**Screening films with (11-20) faces by surface energy**

Here the task is to find, among 13 films with (11-20) faces, a crystal with a surface energy of 2.08 J/m², within 0.10 J/m². The surface energy is calculated in VASP with r2SCAN, candidate by candidate.

Previous calculations provide the mean nearest-neighbour distance for all candidates.

```
candidate           crystal structure    film  mean nearest-neighbour distance (Å)
InAs(11-20)                  wurtzite  10.7 Å                               2.6255
CaSi2(11-20)                     R-3m   7.7 Å                               2.5215
HfSiC2(11-20)                     R3m   6.6 Å                               1.9132
Ge3Sn2Te4Se(11-20)                R3m   6.4 Å                               2.6877
NaYbS2(11-20)                    R-3m   5.8 Å                               2.6387
HgPbS2(11-20)                     R3m   4.1 Å                               2.4372
TaNbC(11-20)                     P3m1   4.7 Å                               2.0985
HfB2(11-20)                    P6/mmm   7.8 Å                               2.0042
WSiC2(11-20)                      R3m   9.3 Å                               1.8957
CsLiS(11-20)                 P6_3/mmc   6.4 Å                               2.6389
Ag2F(11-20)                 CdI2 type   4.4 Å                               2.4096
Cd4HgS5(11-20)                    R3m   8.3 Å                               2.4863
LaCuO2(11-20)                    R-3m   9.6 Å                               1.9313
```

Previous results for films with (11-20) faces show mean nearest-neighbour distance and surface energy mostly moving in opposite directions, those with a larger mean nearest-neighbour distance having a lower surface energy. This guides the selection.

1. For LaCuO2(11-20), the first candidate, the calculated surface energy is 0.84 J/m².
2. The value falls short of the target, so the search moves to a smaller mean nearest-neighbour distance, taking WSiC2(11-20) (1.8957 Å). Its result is 2.06 J/m².

It is thus the crystal that was looked for.